Using PBE in the unnamed plane-wave code, we search for the biaxial strain in the (001) plane that gives Zn3CdSeS3 (Cm) a maximum zone-centre phonon frequency without LO shift of 309.2 cm⁻¹, within 0.5 cm⁻¹. At settings other than -0.8, 0, +0.8 and +1.6 %, no runs could be done.

The search begins at 0 %, and the result there is 305.8 cm⁻¹.

This is too low, and one run does not show which way to go, so a second run is made at −0.8 %. It gives 309.0 cm⁻¹. This meets the target within the tolerance, which ended the search.